This section describes a search: at which strain along [110] under uniaxial stress does the transverse strain of GaAlN2 (P4/mmm) come to 0.238 %, within 0.040 %? The calculations were done with PBEsol, using Quantum ESPRESSO. We can run the calculation at -1.5, -0.75, +0.75 and +1.5 %, and at no other setting.

The first run, at +1.5 %, gives -0.420 %.

The result so far is too low, and a crystal that is stretched in one direction usually shrinks across it. On that basis the search continues with -0.75 %, which returns 0.233 %. This is within the tolerance, so the search ends here.